Target band gap of HfSiO4 (F-43m) and the corresponding strain along [111] under uniaxial stress

For HfSiO4 (F-43m), the strain along [111] under uniaxial stress that brings the band gap to 5.183 eV within 0.004 eV was sought through calculations with PBEsol in SIESTA 5.4.2. Results can be obtained at -3.6, -2.4, -1.2 and 0 %, and at no other settings.

A first run was made at 0 % and gave 5.264 eV.

With the first run placed at the end of the range and its value found to be too high, the settings on one side were excluded. The calculation at -1.2 % followed and gave 5.252 eV.

Since the last step approached the target without reaching it, the setting was moved further, to -2.4 %, yielding 5.225 eV.

By a linear estimate, the target is reached at about -4.3 %. The run at the nearest setting, -3.6 %, yielded 5.184 eV.

As this falls within the tolerance, no further settings were examined.